**Matching a target minimum direct gap within crystals that contain boron**

Using HSE03 in VASP 6.6.1, the minimum direct gap was computed candidate by candidate to find, among 10 crystals that contain boron, one at 10.4 eV within 0.3 eV. The crystal structures had been relaxed with r2SCAN before these calculations.

The following table contains the mean atomic mass of all candidates, which was known in advance.

| candidate | mean atomic mass (u) |
|---|---|
| Y2In3BN6 (Cm) | 51.43 |
| KBe2BO3F2 (R-3c) | 17.10 |
| BN (zinc blende) | 12.41 |
| Sc2PbB2O7 (R32) | 35.89 |
| Ga2B3AsN4 (Imm2) | 30.28 |
| Sc2PbB2S7 (R32) | 45.26 |
| B2AsN (P-4m2) | 27.64 |
| GaBAsP (Pmm2) | 46.61 |
| BP (wurtzite) | 20.89 |
| KSi2BO6 (P2_12_12_1) | 20.21 |

Candidates were chosen according to earlier findings for crystals that contain boron, in which a higher mean atomic mass mostly accompanied a smaller minimum direct gap.

The first candidate was BP, with a calculated minimum direct gap of 3.4 eV. The result fell short of the target, so a candidate with a lower mean atomic mass was calculated next. For BN, with 12.41 u, the result was 10.3 eV. The search among crystals ended here, as this candidate matched the target within the tolerance.